On the strain along [1-100] under uniaxial stress needed for a given band gap in Li2TaNbO6 (R3)

At which strain along [1-100] under uniaxial stress does the band gap of Li2TaNbO6 (R3) reach 3.35 eV, within 0.01 eV? Calculations with PBEsol in VASP answer this. Runs could be performed at 0, +1.5, +3 and +4.5 % and at no other settings.

The first run, at 0 %, gives 3.48 eV.
With the first run placed at the extreme end of the range and its result too high, the search could only move in one direction. +1.5 % was therefore tried next, giving 3.41 eV.
By a linear estimate from the last two runs, the target lies at about +2.8 %. At +3 %, the nearest setting available, the value is 3.35 eV.
The result falls within the tolerance, which concluded the search.